Which pressure brings AlN (wurtzite) to the desired maximum zone-centre phonon frequency without LO shift

I looked for the pressure at which AlN (wurtzite) has a maximum zone-centre phonon frequency without LO shift of 729 cm⁻¹, allowing 2 cm⁻¹ either way, using PBEsol in GPAW 26.7.0. Please keep in mind that the runs are restricted to 0, 2, 4 and 8 GPa.

The first run, at 0 GPa, gave 714 cm⁻¹. 2 GPa was tried next, because the first run, made at the end of the range of settings, gave a value that was too low and left candidates on one side only. It gave 722 cm⁻¹. On a straight line through the two latest runs, the target falls at about 3.8 GPa. The run at 4 GPa, the closest available, gave 729 cm⁻¹. As this is within the tolerance, no further runs were needed. The search took three runs in total.

I have collected all of these runs in the following table, in chronological order.

| pressure (GPa) | max. phonon at Γ, no LO shift (cm⁻¹) |
|---|---|
| 0 | 714 |
| 2 | 722 |
| 4 | 729 |